**Selecting one of the crystals of two elements by its Debye temperature**

This section looks for a Debye temperature of 484.35 K among 10 crystals of two elements, with a tolerance of 10.00 K. Calculations use MACE-MPA-0 in MACE and are done one by one. For each candidate, the mean atomic mass is known in advance. The values are:

```
candidate  structure  mean atomic mass (u)
SiSn            Imm2                 73.40
CaGe2           R-3m                 61.78
HgS        rock salt                116.33
Si9C5            R3m                 22.34
Ni2Cu3          C2/m                 61.60
MnNi       CsCl type                 56.82
Ni5Si3          Cmmm                 47.21
La3Lu           Imm2                147.93
Mo2N           P-31m                 68.64
Y2O3            Ia-3                 45.16
```

For crystals of two elements, a higher mean atomic mass mostly goes with a lower Debye temperature. The choice of candidate follows this. The first candidate is HgS. Its Debye temperature comes out at 181.60 K. To bring the value up, a crystal with a lower mean atomic mass is chosen. This is Ni5Si3 (47.21 u), which gives 477.59 K. This meets the target of 484.35 K. The search ends here.